We want the biaxial strain in the (0001) plane that brings the mean nearest-neighbour distance of ZnS (wurtzite) to 2.3395 Å, to within 0.0010 Å. Calculations with PET-OMat-S in UPET are used to find it. In this workflow the setting can take the values -1.5, -1, -0.5 and 0 % and nothing in between.

We start at 0 % and obtain 2.3589 Å.
The next run uses -1 %. It was chosen because the value so far is too high and because stretching a crystal usually moves its atoms apart. The result is 2.3457 Å.
A linear estimate based on the last two runs points to about -1.47 %. At -1.5 %, the closest setting available, we obtain 2.3396 Å.
The result is within the tolerance, which ends the search.